## Adjusting the biaxial strain in the (0001) plane to give Al2O3 (R-3c) a chosen band gap

The question here is at which biaxial strain in the (0001) plane the band gap of Al2O3 (R-3c) reaches 6.363 eV, within 0.030 eV. Calculations with PBEsol in GPAW 26.7.0 answer it. The crystal structures themselves had been relaxed beforehand with a different method, PBE. Since the calculations can only be done at -3.6, -2.4, -1.2 and 0 %, the question really comes down to which of these settings gets closest.

Starting at 0 %, the value is 5.772 eV. Starting at an extreme setting has a useful consequence here: the value was too low, so every remaining candidate lies on the same side. The next run used −1.2 % and returned 6.003 eV.

A linear estimate from the last two runs suggests −3.1 %. I ran the nearest available setting, −3.6 %, and got 6.354 eV. This is close enough to the target of 6.363 eV, and the search ends after three runs.